# Tuning the lattice parameter a of Cd5Te3Se2 (I-4m2) by pressure

This study addressed the pressure required for a lattice parameter a of 4.48 Å in Cd5Te3Se2 (I-4m2), within 0.01 Å. The lattice parameter a was calculated with PBE using VASP. Only the settings 0, 1, 2, 3 and 4 GPa were available for the calculations.

The search began at 2 GPa, which gave 4.51 Å. It is known that pressure usually shortens the lattice parameters. As the current value was too high, 4 GPa was tried next and yielded 4.46 Å. A straight line through the last two runs reached the target at about 3.2 GPa. The nearest available setting, 3 GPa, gave 4.48 Å. With this value within the tolerance, the search ended.